Searching among crystals of four elements for a target formation energy

Which of these 13 crystals of four elements has a formation energy of −2.474 eV/atom, within 0.100 eV/atom? To answer that, the candidates were calculated one at a time with LDA in GPAW.

Earlier calculations give the volume per atom for every candidate, listed here:

| candidate | volume per atom (Å³) |
|---|---|
| Sr2TiMnO6 (Fm-3m) | 10.922 |
| AlGaAsP (Pmc2_1) | 21.175 |
| Mg2SiSnAs4 (I-4) | 24.688 |
| BaSr2Co3O6 (C2) | 14.316 |
| BaSrTi2O6 (P4/mmm) | 11.904 |
| NaLiAu2Se2 (P4mm) | 19.032 |
| Li2Zn4PdPt (R-3m) | 13.004 |
| CoNiRuSi6 (Imm2) | 13.157 |
| Ti4TaNb2Al9 (Pmmm) | 15.534 |
| SrCaCuO3 (Imm2) | 12.824 |
| MgTiB2O6 (R-3) | 8.801 |
| K2Li2SeS (Imma) | 21.200 |
| Ba2TiSnO6 (Pmm2) | 13.005 |

The choice is guided by earlier results for crystals of four elements: in those, a larger volume per atom mostly came with a higher formation energy.

Starting with MgTiB2O6, the calculated formation energy is −3.011 eV/atom.

Too low, so the next choice is a crystal whose volume per atom is larger. That is Sr2TiMnO6, at 10.922 Å³, and it comes out at −3.088 eV/atom.

This time the rule of thumb failed: Sr2TiMnO6 ended up further from the target. Clearly there is more to it than the volume per atom, but the search continues. Since the value falls short, the next candidate is CoNiRuSi6, whose volume per atom of 13.157 Å³ is larger. The result is −0.486 eV/atom.

Drawing a straight line through the last two points, the target should lie near a volume per atom of 11.449 Å³. The closest remaining candidate is BaSrTi2O6 at 11.904 Å³, which gives −3.503 eV/atom.

From a linear estimate based on the last two results, a volume per atom of about 12.331 Å³ is needed. Among the remaining crystals SrCaCuO3, at 12.824 Å³, is nearest to that. It gives −2.429 eV/atom.

That is close enough to −2.474 eV/atom, so the search stops with this crystal.